# Finding the right biaxial strain in the (001) plane for the volume per atom of CsKWF6 (F-43m)

You wanted to know what biaxial strain in the (001) plane brings the volume per atom of CsKWF6 (F-43m) to 17.003 Å³, give or take 0.020 Å³. I ran LDA calculations in VASP 6.6.1 to find out. Bear in mind that the only settings available for runs are -1.2, 0, +1.2 and +2.4 %.

The first run, at 0 %, gave 16.854 Å³.

Because stretching a crystal usually gives it more volume, a value that is too low tells you which side of the range to search. I therefore went to +1.2 % and got 16.997 Å³. That falls within the tolerance, so no further runs were needed.